### Thickness of a film with (10-10) faces and the density of states near the Fermi level of ZrRuAs (P-62m)

Search log for ZrRuAs (P-62m): which thickness of a film with (10-10) faces gives a density of states near the Fermi level of 0.593 states/eV per atom, with a tolerance of 0.002 states/eV per atom? Each point is an r2SCAN calculation in the unnamed code. Relaxation of the structures was done separately, with PBEsol, ahead of these runs. Runs can be done at 5.7, 11.4, 17 and 22.7 Å only.

First run at 11.4 Å: 0.610 states/eV per atom. That is too high, and one run does not show which way to move, so a second run goes at 17 Å. It gives 0.599 states/eV per atom. Still short of the target, though the direction was right. Next is 22.7 Å, with 0.593 states/eV per atom. Done after three runs: 22.7 Å gives 0.593 states/eV per atom, close enough to 0.593 states/eV per atom.

Every run mentioned above appears in the table below, in run order.

| thickness (Å) | DOS within 0.2 eV of the Fermi level (states/eV per atom) |
|---|---|
| 11.4 | 0.610 |
| 17 | 0.599 |
| 22.7 | 0.593 |